Find which of 15 crystals of space group P6_3/mmc has a maximum zone-centre phonon frequency without LO shift within 20.0 cm⁻¹ of 751.2 cm⁻¹. Each candidate is calculated in turn, using PBE in Quantum ESPRESSO. From earlier calculations, the mean nearest-neighbour distances of the candidates are as follows.

| candidate | mean nearest-neighbour distance (Å) |
|---|---|
| AlAuO2 | 1.9914 |
| Hf2S | 2.6326 |
| AlN | 1.9142 |
| YCuO2 | 1.9463 |
| LiAlO2 | 1.8074 |
| WAs2 | 2.4913 |
| CsMgCl3 | 2.7636 |
| Ge | 2.4874 |
| LiNbS2 | 2.5168 |
| CsCaBr3 | 3.1182 |
| AlAgO2 | 1.9885 |
| NaNbS2 | 2.5886 |
| CsCdBr3 | 3.0427 |
| GaN | 1.9196 |
| LiNbO2 | 2.1347 |

For crystals of space group P6_3/mmc, earlier results show the maximum zone-centre phonon frequency without LO shift is mostly lower where the mean nearest-neighbour distance is larger. That points the way. First, CsCdBr3: 167.6 cm⁻¹. Below target, so the next candidate has a smaller mean nearest-neighbour distance. This is AlAgO2, at 1.9885 Å, giving 757.0 cm⁻¹. That matches the target within the tolerance, and the search is complete after two runs.